Determination of the pressure at which GaBAsN (P-6m2) attains a given change in volume per atom

For GaBAsN (P-6m2), the change in volume per atom depends on the pressure. The aim is to find the setting that gives -3.87 % within a tolerance of 0.30 %, and r2SCAN+rVV10 calculations in VASP are used for this. Calculations can be carried out at the following settings only: 0.5, 1, 1.5 and 2 GPa.

A starting value of -1.92 % is obtained at 0.5 GPa.

The first run was made at the extreme setting, and the value obtained is too high. Only settings on one side remain, so 1 GPa is taken next. It gives -3.94 %. The required value, -3.87 %, is reproduced within the tolerance, and the search is concluded.